Data on NiSi2 (fluorite): share of Ni replaced by Ru and the resulting density

The question is which share of Ni replaced by Ru gives NiSi2 (fluorite) a density of 5.708 g/cm³, within 0.050 g/cm³. It is answered by calculations with PET-OMat-S, carried out in UPET. Calculations are available only at the following settings: 0, 50, 75 and 100 %.

The first setting tried is 75 %, and the value there is 5.476 g/cm³. The value is too low. As a single run gives no direction, a second is made at 100 %, giving 5.703 g/cm³. As this falls within the tolerance, the search is complete.